We want to know the biaxial strain in the (001) plane for which the density of Al4AsP3 (Amm2) comes to 2.741 g/cm³ within 0.004 g/cm³. Calculations with PET-MAD-S 1.6, carried out in UPET 0.3.1, will tell us. The set of possible settings is fixed: runs can be made at -1, 0, +1 and +2 %, but not at any other value.

A first run at 0 % gives a value of 2.713 g/cm³.

Since the value is too low and stretching a crystal usually lowers its density, there is no need to test settings on the other side. The next run, at -1 %, produces 2.742 g/cm³.

Since the value now falls within the tolerance, no further runs are needed, and the search finishes after two runs.